# Adjusting the biaxial strain in the (0001) plane until Sc2GaN3 (P-3m1) has the required strain normal to the plane

I looked for the biaxial strain in the (0001) plane at which the strain normal to the plane of Sc2GaN3 (P-3m1) hits 0.489 % (tolerance 0.050 %), using PBEsol in Quantum ESPRESSO. Runs are only available at -1, -0.5, +0.5 and +1 %.

A first run at +1 % gives −0.477 %. A crystal that is stretched in a plane usually gets thinner across it. With the current value too low, that points to +0.5 %, and the run there gives −0.243 %. A linear estimate from the last two runs points to about −1.06 %, so I ran the nearest setting, −1 %: 0.482 %. This is within the tolerance, and the search is done.